We want to know at which pressure the band gap of Sr2NbInO6 (Fm-3m) comes to 3.70 eV, give or take 0.01 eV. The calculations were done with PBEsol in FLEUR. The structures used here come from an earlier relaxation with PBE, not with the method used for these values. I should say that runs are possible at 0, 1.5, 3 and 4.5 GPa and at nothing in between.

The first setting tried was 0 GPa, and it gave 3.60 eV. Next comes 1.5 GPa, with a result of 3.63 eV. The reason for this choice is that the first run, at an end of the available settings, gave a value that was too low, which leaves only one side open. A linear estimate from the last two runs gives about 5.0 GPa. The next run was therefore at 4.5 GPa, the nearest available setting, with a result of 3.70 eV. This result is close enough to 3.70 eV, so no further runs are needed. The search took three runs in total.